**Sc2AlN3 (Immm): finding the share of Sc replaced by Y that gives the wanted lattice parameter a**

At which share of Sc replaced by Y does the lattice parameter a of Sc2AlN3 (Immm) reach 3.08 Å, within 0.01 Å? I answered this with PET-OMat-S calculations in UPET 0.3.1. I have 0, 25, 50, 75 and 100 % to choose from when setting up runs, and nothing in between.

I began with 100 % and got 3.26 Å.

Since the starting setting was already an extreme one and the result was too high, I could only move in one direction. The next run, with 75 %, gives 3.22 Å.

That step went the right way but not far enough, so I went further, to 50 %. It gives 3.19 Å.

Not far enough yet, so the next run is further along at 0 %, which gives 3.08 Å.

This meets the target of 3.08 Å within the tolerance, and I stopped after four runs.